Among 12 crystals of two elements, one with a volume per atom of 21.12 Å³, within 0.60 Å³, is wanted. Calculations with PBEsol in SIESTA treat one candidate at a time.

The following table gives the known mean atomic mass of each candidate.

```
candidate	structure	mean atomic mass (u)
ScN	zinc blende	29
TiSi	rock salt	38
ZnAg	CsCl type	87
MgPb3	Cu3Au type	161
AgSn	P4/mmm	113
TaN	P-62m	97
Si4Ge	C2/m	37
TiAl	P4/mmm	37
ZrS2	Fd-3m	52
CrC	rock salt	32
LaAg	CsCl type	123
TiSe2	P4_2/mnm	69
```

Among crystals of two elements, a higher mean atomic mass has mostly gone with a larger volume per atom in earlier results. The search uses this to choose among the candidates.

For ZnAg, the first candidate, the calculation yields 15.11 Å³. This is too low, so a crystal with a higher mean atomic mass comes next. It is LaAg, with a mean atomic mass of 123 u, and it gives 26.21 Å³. Through the two latest results we draw a straight line, which meets the target near a mean atomic mass of 106 u. We take AgSn, with 113 u, and obtain 21.23 Å³. This lies within the tolerance. This crystal is the one that was sought.